Adjusting the biaxial strain in the (0001) plane to reach a set density in In2S3 (R-3m)

To establish the biaxial strain in the (0001) plane that gives In2S3 (R-3m) a density of 5.02 g/cm³ (tolerance 0.01 g/cm³), a series of LDA calculations was performed with CP2K. Runs are available at -1.5, -0.75, 0, +0.75 and +1.5 % and at no other settings.

An initial calculation at 0 % returned 5.09 g/cm³. The next setting, +1.5 %, was selected on physical grounds: the value so far was too high, and stretching a crystal usually lowers its density. This run gave 5.02 g/cm³. The result is within the tolerance, and no further runs were needed. In total the search took two runs.